## Determination of the share of In replaced by Al at which Ga3InN4 (Cm) attains a specified density

This entry determines, by calculations with SevenNet-0 in SevenNet 0.13.0, the share of In replaced by Al that brings the density of Ga3InN4 (Cm) to 5.898 g/cm³ within 0.040 g/cm³. Results can be obtained at 0, 33.3, 66.7 and 100 % and at no other setting.

The first calculation, at 66.7 %, yields 5.636 g/cm³. This is too low, and a single run cannot show which way to move, so a second run is made at 0 %. It gives 6.178 g/cm³. A linear estimate from the last two results places the target near 34 %. The closest setting that can be used is 33.3 %, which yields 5.923 g/cm³. The target of 5.898 g/cm³ is met at 33.3 %, with 5.923 g/cm³, after three runs.

The runs described above are listed below in the order in which they were carried out.

| share replaced (%) | density (g/cm³) |
|---|---|
| 66.7 | 5.636 |
| 0 | 6.178 |
| 33.3 | 5.923 |